This search covers 12 crystals of space group I4/mmm. It seeks a mean nearest-neighbour distance of 1.905 Å (tolerance 0.020 Å) and calculates it with PBE in VASP for one candidate at a time. Each candidate's mean atomic mass is known beforehand, as listed below.

```
candidate  mean atomic mass (u)
Na5Au3O4                  64.15
Co3Pd2Pt2                111.40
Na2HgO2                   55.71
Zr3Hf2O10                 52.71
Mo                        95.95
Na2PdH4                   22.35
LuNi2Si2                  69.71
Ta3Nb4N7                  72.32
EuNi2As2                  83.84
ZrNb2N3                   53.18
In2Au                    142.20
K2CoF4                    30.45
```

Earlier results show a pattern for crystals of space group I4/mmm. Those with a higher mean atomic mass mostly also have a larger mean nearest-neighbour distance, which guides the next pick. Calculated first, EuNi2As2 has a mean nearest-neighbour distance of 2.539 Å. The result exceeds the target, so the search moves to a lower mean atomic mass: K2CoF4 (30.45 u) yields 2.215 Å. Too high, so next is Na2PdH4, with its lower mean atomic mass (22.35 u). It comes out at 1.899 Å. This crystal is the one looked for, found after three runs.